Selecting from sheets that contain zinc by electron affinity

Which of 9 sheets that contain zinc has an electron affinity of 3.831 eV, within 0.060 eV? The electron affinity is calculated with rev-vdW-DF2 in VASP 6.6.1, one candidate at a time. Earlier calculations give the band gap of each candidate:

| candidate | form | band gap (eV) |
|---|---|---|
| ZnPS3 | single layer | 2.146 |
| TiZnAs2S8 | 2 layers | 0.309 |
| Zn3CdCl8 | single layer | 4.182 |
| ZnPtO2 | 2 layers | 0.702 |
| MnZnBr4 | 2 layers | 1.315 |
| ZnCl2 | 4 layers | 4.133 |
| ZnCdH4O4 | single layer | 2.073 |
| MgZnI4 | 2 layers | 1.923 |
| ZnBi2Te4 | single layer | 0.553 |

For sheets that contain zinc, earlier results link a larger band gap to lower values of electron affinity in most cases, which guides the choice of candidate.

The first candidate is ZnPtO2, with an electron affinity of 5.206 eV. This is above the target. A candidate with a larger band gap should help, and ZnPS3 has one, at 2.146 eV. Its result is 4.075 eV. This is more than the target, which points toward a larger band gap. ZnCl2, with 4.133 eV, gives 3.809 eV. Being close enough to 3.831 eV, this crystal ends the search.